The share of Te replaced by O at which ZnTe (zinc blende) reaches a given mean nearest-neighbour distance

At what share of Te replaced by O does the mean nearest-neighbour distance of ZnTe (zinc blende) come to 2.6358 Å, within 0.0300 Å? This is answered by calculations with PBEsol, carried out in VASP. Within this data set, results can only be looked up at 0, 25, 75 and 100 %.

The search starts at 25 %, where the result is 2.2761 Å. This is too low. With one run it is not yet clear which way to go, so a second run is made at 100 %. It gives 1.9742 Å.

The last step went the wrong way, so the next run is at 0 %, on the other side. It gives 2.6290 Å. The result is within the tolerance, so the search stops here.